### Pressure as a means of setting the minimum direct gap of GaCuSeS (Cc)

The aim is to find the pressure that brings the minimum direct gap of GaCuSeS (Cc) to 1.057 eV with a tolerance of 0.020 eV. Calculations are carried out at the RPBE level in GPAW 26.7.0. The geometries used here were obtained from earlier relaxations with PBEsol. Runs are available exclusively at 0, 2, 4 and 8 GPa, and no intermediate settings were examined.

At 0 GPa, the first run returns 0.649 eV. Because the first run, performed at the limiting setting, fell short of the target, the search is confined to one side, and 2 GPa is evaluated next, yielding 0.763 eV.

A straight line through the last two runs reaches the target at approximately 7.2 GPa. The nearest available setting, 8 GPa, gives 1.069 eV. This value meets the target within the tolerance, and no further calculations are required.